**Determination of the share of V replaced by Ti that yields a prescribed maximum atomic spin moment in VO2 (P4_2/mnm)**

The share of V replaced by Ti at which the maximum atomic spin moment of VO2 (P4_2/mnm) reaches 0.96 μB, within 0.01 μB, is sought here by calculations with r2SCAN in GPAW. The settings considered here are restricted to 0, 25, 50 and 75 %.

An initial run is made at 25 % and results in 1.08 μB.

This value is too high, and a single run does not show in which direction to proceed, so a second run is made at 0 %. It gives 1.09 μB.

Since the value departed from the target, the direction is reversed and 50 % is examined, giving 1.03 μB.

The last step went in the right direction but not far enough, so 75 % is tried next. It gives 0.96 μB.

With this value, the target of 0.96 μB is met within the tolerance, so the search was ended after four runs.